**Finding the strain along [100] under uniaxial stress at which ZnNi (P4/mmm) reaches a target Fermi velocity**

Problem: for ZnNi (P4/mmm), which strain along [100] under uniaxial stress brings the Fermi velocity to 5.5 ×10⁵ m/s within 0.1 ×10⁵ m/s? Each trial is a PBEsol calculation in SIESTA. The search is restricted to -3, -1.5, 0, +1.5 and +3 %, since no other settings can be run.

The first run, at +1.5 %, gives 6.0 ×10⁵ m/s. One run above the target fixes no direction, so a second is made at 0 %, giving 6.7 ×10⁵ m/s. The last two runs, joined by a straight line, meet the target at about +2.6 %. At +3 %, the nearest setting, the result is 5.4 ×10⁵ m/s. This meets the target: at +3 % the value is 5.4 ×10⁵ m/s, after three runs.